We want the minimum direct gap of AlInO3 (R3c) to come to 3.9 eV, give or take 0.1 eV, by changing the biaxial strain in the (0001) plane. Each run is a calculation with PBE0@PBE in GPAW. The atomic positions and cell shapes come from an earlier relaxation with PBE. Only the following settings are available for runs: 0, +1.5, +3 and +4.5 %.

A first calculation at 0 % yields 4.5 eV. The result at the extreme setting exceeds the target, which leaves settings on a single side. Of these, +1.5 % is the next to run, and it returns 4.4 eV. We moved in the right direction, but not far enough. The next run, at +3 %, gives 4.2 eV. Drawing a straight line through the last two results, we expect the target near +5.2 %. We run at +4.5 %, the closest setting available, and obtain 3.9 eV. This result is close enough to the target of 3.9 eV, and we stop here after four runs.